Finding the biaxial strain in the (0001) plane at which the band gap of BiOF (R-3m) is 4.054 eV, within 0.006 eV, took several HSE06@PBE calculations in GPAW, which I describe below. For the structures, I took the ones previously relaxed with PBEsol. The settings open to us are -3.6, -2.4, -1.2 and 0 %, and no other values can be run.

To begin with I tried −2.4 %, which gave 4.092 eV.

The value was too high. A single run says nothing about the direction, so the second run went to 0 %, where the result was 4.166 eV.

From a linear estimate based on the last two runs, the target should lie near −3.6 %, so I went to the nearest available setting, −3.6 %, and got 4.056 eV.

Since this lies within the tolerance, the search was complete after three runs.